Finding the pressure that gives MgZn3O4 (Pm) a target density

At which pressure does the density of MgZn3O4 (Pm) reach 4.86 g/cm³, within 0.01 g/cm³? You answer this with PBE calculations in VASP 6.6.1. Only the settings 0, 2, 4, 6 and 8 GPa are available for runs.

At 8 GPa, the first calculation yields 5.06 g/cm³. So far the result is too high. We know that pressure raises the density. This tells us which side to search, and the next run uses 6 GPa, which gives 5.00 g/cm³.

A straight line through the two latest points meets the target at roughly 1.3 GPa. At 2 GPa, the nearest setting, the result is 4.86 g/cm³. The value is within the tolerance, and the search ends after three runs.

Here are all the runs so far, listed in the order in which they were done.

```
pressure (GPa)	density (g/cm³)
8	5.06
6	5.00
2	4.86
```